At which strain along [11-20] under uniaxial stress does the mean nearest-neighbour distance of GaSb (wurtzite) come to 2.6842 Å, within 0.0006 Å? I answered this with PW91 calculations in SIESTA. Runs can be done at -1.5, -1, -0.5 and 0 % and at no other setting.

The first run, at 0 %, gave 2.6967 Å. The current value is too high. Stretching a crystal usually moves its atoms apart, so I chose -0.5 % as the next setting. It gave 2.6925 Å. A straight line through the last two runs reaches the target at about -1.49 %. The nearest setting available is -1.5 %, and it gave 2.6839 Å. Since this lies within the tolerance, no further runs were needed. The search took three runs in total.